Using PBEsol in VASP, we calculate the electron affinity of 9 films with (100) faces one by one until one reaches 2.513 eV within 0.090 eV. The band gap of each candidate is known from earlier calculations:

| candidate | crystal structure | film | band gap (eV) |
|---|---|---|---|
| Cd2Hg3Te4Se(100) | Imm2 | 4.6 Å | 1.480 |
| AlGa2Sb3(100) | Imm2 | 8.7 Å | 0.574 |
| LiBiTeSe(100) | Pmn2_1 | 4.5 Å | 1.218 |
| Li2ScInO4(100) | I-4m2 | 8.5 Å | 2.609 |
| Tl2FeGeTe4(100) | I-42m | 8.2 Å | 0.292 |
| SrZrO3(100) | Pnma | 11.6 Å | 3.590 |
| Mg10Zn3Sn2O15(100) | – | 13 Å, Sn at the surface | 0.884 |
| Zn2GaPN4(100) | I-4 | 11.1 Å | 0.813 |
| Sr2ZrTiO6(100) | I4/m | 5.6 Å | 3.600 |

Among films with (100) faces, a larger band gap has mostly gone with a smaller electron affinity in earlier results, and the choice follows this.

Starting with Zn2GaPN4(100), we obtain an electron affinity of 5.412 eV.

Too high. We move to a larger band gap and take Sr2ZrTiO6(100) (3.600 eV), which gives 1.837 eV.

The value falls short, so we choose a smaller band gap. Li2ScInO4(100), with 2.609 eV, gives 2.736 eV.

Above target. The next candidate, SrZrO3(100), has a larger band gap of 3.590 eV and gives 2.325 eV.

The search has ended without a match. The results so far and the search rule put the wanted band gap between 2.609 eV and 3.590 eV, but no untried candidate falls in that range. The closest result came from SrZrO3(100), with 2.325 eV.